## A screen of bismuth-doped crystals by change in volume per atom

Which of 12 bismuth-doped crystals had a change in volume per atom of 2.364 %, within 0.100 %? The change in volume per atom was calculated for one candidate at a time with HSE06 in the unnamed plane-wave code.

Earlier calculations had already given the distance to the site's neighbours of each candidate, as listed below.

| candidate | crystal structure | defect | mean distance to neighbours (Å) |
|---|---|---|---|
| RuO2 | Pa-3 | Bi-doped, cell of 24 atoms | 2.223 |
| Y2Si2O7 | P2_1/m | Bi-doped, cell of 44 atoms | 2.070 |
| In4CuAg3Te8 | P-4 | Bi-doped, cell of 32 atoms | 2.832 |
| Sr4SnO6 | R-3c | Bi-doped, cell of 44 atoms | 2.236 |
| V | bcc | Bi-doped, cell of 32 atoms | 2.755 |
| Ga4SnSb2Te | I-42m | Bi-doped, cell of 32 atoms | 2.751 |
| Sn2PbTeSe2 | P2_1 | Bi-doped, cell of 24 atoms | 3.189 |
| BaYAgTe3 | Cmcm | Bi-doped, cell of 36 atoms | 3.078 |
| ScInTe2 | R3m | Bi-doped, cell of 28 atoms | 3.027 |
| NbTe2 | C2/m | Bi-doped, cell of 27 atoms | 2.926 |
| CaAl2O4 | P2_1/m | Bi-doped, cell of 28 atoms | 2.594 |
| Zr3TiO8 | P-43m | Bi-doped, cell of 48 atoms | 2.086 |

The choice of candidates drew on a pattern seen earlier in bismuth-doped crystals: where the distance to the site's neighbours was larger, the change in volume per atom was mostly smaller.

1. First came Bi-doped BaYAgTe3, and its change in volume per atom turned out to be −0.146 %.
2. The value was too low, pointing to a smaller distance to the site's neighbours. The next candidate, Bi-doped CaAl2O4 with 2.594 Å, gave 3.334 %.
3. A straight line through the last two results put the target at a distance to the site's neighbours of about 2.729 Å. Of the remaining candidates, Bi-doped Ga4SnSb2Te came nearest, with 2.751 Å, and it gave 0.165 %.

Here the trail went cold. The wanted crystal, going by the results and the rule that had shaped the search, needed a distance to the site's neighbours between 2.594 Å and 2.751 Å. Every candidate still waiting to be tried fell outside those bounds. Of all the crystals computed, Bi-doped CaAl2O4's value of 3.334 % had been the closest.